## Tuning the transverse strain of Ca4Bi2O (I4/mmm) through the strain along [001] under uniaxial stress

The aim is to find the strain along [001] under uniaxial stress at which the transverse strain of Ca4Bi2O (I4/mmm) equals 0.6 % to within 0.1 %. I use MACE-MPA-0+D3(BJ) calculations carried out with MACE. The settings available to me were -3, -1.5, +1.5 and +3 %, and I have no results in between.

I begin at -1.5 %, where I find 0.3 %. At this point my result was too low. It is known that a crystal that is stretched in one direction usually shrinks across it, so the next setting I chose was -3 %, and it yielded 0.6 %. This is close enough to 0.6 % to meet the tolerance, and I stopped there.